At what share of Li replaced by Cs does LiF (rock salt) reach a volume per atom of 18.05 Å³, within 1.00 Å³? I addressed this with a series of optB88-vdW calculations in CP2K. Calculations can be carried out only at the following settings: 0, 25, 50, 75 and 100 %.

My first run used 0 % and gave a value of 8.30 Å³.

My first run, at an end of the range of settings, fell short of the target. With every remaining setting on one side of it, I continued with 50 % and obtained 22.08 Å³.

From a linear estimate through the last two points, the target should lie at roughly 35 %. I chose 25 % as the nearest available setting, which gave 17.44 Å³.

The value at 25 %, 17.44 Å³, satisfies the target. This required three runs altogether.